Among 12 crystals that contain hafnium, one with a volume per atom of 10.392 Å³, within 0.300 Å³, is wanted. The calculations are done with LAK in VASP, candidate by candidate.

We already have the mean atomic mass for all candidates, as listed below.

```
candidate              mean atomic mass (u)
Hf3GeO8 (Cmmm)                        61.34
Zr2HfN3 (P-3m1)                       67.16
HfO2 (fluorite)                       70.16
HfTa4C5 (C2/m)                        96.23
CaHf2PbO6 (Pmm2)                      70.03
HfAlAu (half-Heusler)                134.15
HfTiB4 (P6/mmm)                       44.93
HfTiSi2 (Cmmm)                        70.63
ZrHfB2 (P4/mmm)                       72.83
HfSiGe2O8 (Immm)                      39.99
ZrHf3N4 (Pm-3m)                       85.34
HfTi4NbN6 (P3m1)                      45.58
```

The choice of candidate is guided by earlier results for crystals that contain hafnium, in which a higher mean atomic mass mostly came with a larger volume per atom.

For ZrHf3N4, the first candidate, the calculated volume per atom is 11.905 Å³. The value lies above the target. We therefore choose a crystal with a lower mean atomic mass, namely ZrHfB2 (72.83 u), which gives 14.734 Å³. For ZrHfB2, the value moved away from the target, contrary to the rule of thumb. This shows that the mean atomic mass does not decide everything, and we continue. Since the result is above the target, we look for a lower mean atomic mass. HfSiGe2O8, at 39.99 u, gives 9.902 Å³. Drawing a straight line through the previous two points, the target should be near a mean atomic mass of 43.32 u. The nearest remaining candidate is HfTiB4, at 44.93 u, which gives 9.348 Å³. With HfTiB4, the value moved away from the target. The rule of thumb does not hold here, which means the mean atomic mass is not all that counts. We continue. Since the result is below the target, we look for a higher mean atomic mass. HfTi4NbN6, at 45.58 u, gives 10.400 Å³. That is close enough to 10.392 Å³, and the search among the crystals is complete.